## Finding the share of Ti replaced by Hf that sets the lattice parameter a of Ti2N (rutile)

We look for the share of Ti replaced by Hf at which Ti2N (rutile) has a lattice parameter a of 4.9894 Å, within 0.0050 Å. The runs use r2SCAN in the unnamed plane-wave code. Calculations exist for 0, 6.25, 12.5 and 25 % and for no other settings.

At 0 %, the first run gives 4.9352 Å. The first run used an end setting and gave a value that was too low. Only settings on one side remain. The next is 12.5 %, which gives 4.9913 Å. That is close enough to 4.9894 Å. The search stops after two runs. An interpolation between runs puts exactly 4.9894 Å at about 12.08 %.